# Crystals of three elements: locating a crystal with a chosen minimum direct gap

This search covers 9 crystals of three elements. We seek a minimum direct gap of 0.53 eV within 0.03 eV. Each candidate is calculated in turn with PBE in FLEUR. All geometries had been optimized with PBEsol before this work. For each candidate, the known mean atomic mass is given below.

```
candidate     structure  mean atomic mass (u)
Ba2GeTe3          P-3m1                121.68
Ca3GeSe4          Pm-3m                 63.59
HfNiGe     half-Heusler                103.27
Mg2CdN2           P-3m1                 37.81
InB3N4            P-43m                 25.41
Ga4InP5             R3m                 54.86
KMgBi            P4/nmm                 90.79
NaNbSe2        P6_3/mmc                 68.46
LiBiO3              R-3                 52.78
```

For crystals of three elements, mean atomic mass and minimum direct gap mostly move in opposite directions in earlier results. A higher mean atomic mass therefore suggests a smaller minimum direct gap.

1. The first candidate is NaNbSe2. Its minimum direct gap comes out at 1.24 eV.
2. This is too high, so a crystal with a higher mean atomic mass is next: KMgBi, with 90.79 u. It gives 0.53 eV.

This is the crystal sought. In total, two runs were made.